Finding the pressure that gives B2AsN (P-4m2) the wanted volume per atom

Using r2SCAN+D4 in VASP, we look for the pressure at which B2AsN (P-4m2) reaches a volume per atom of 9.155 Å³, allowing 0.020 Å³ either way. Only a fixed set of settings is available for runs, namely 0, 2, 4 and 8 GPa.

Starting at 0 GPa, we get 9.488 Å³. The value so far is too high. Since pressure lowers the volume per atom, the next setting to try is 4 GPa, and it gives 9.316 Å³.

A straight line through the last two runs reaches the target at about 7.7 GPa. The nearest available setting is 8 GPa, which gives 9.159 Å³. The target of 9.155 Å³ is met within the tolerance, and the search ends here.